Here the task is to find, among 9 crystals that contain copper, a crystal with a volume per atom of 21.5 Å³, within 0.3 Å³. The volume per atom is calculated in VASP with r2SCAN, candidate by candidate.

For all candidates, the mean atomic mass is known beforehand. It is listed below.

```
candidate   structure  mean atomic mass (u)
CaCu4Pt         P-6m2                  81.6
ZrZnCu2Se4       Aem2                  74.9
AlGaCu2Se4        I-4                  67.5
ZnCu2GeTe4       Aem2                  96.9
CdCu           P4/mmm                  88.0
Al5Cu          P4/mmm                  33.1
ZnCu2SiSe4      I-42m                  67.1
LaCu2Sn2       P4/nmm                 100.7
LiCu           P4/mmm                  35.2
```

For crystals that contain copper, previous results indicate that the volume per atom is mostly larger where the mean atomic mass is higher. The search uses this to select candidates.

The calculation for the first candidate, ZnCu2SiSe4, yields 21.1 Å³. This is too low, so a crystal with a higher mean atomic mass comes next: AlGaCu2Se4, with a mean atomic mass of 67.5 u. It gives 21.7 Å³. This crystal is therefore the one sought, and the search ends.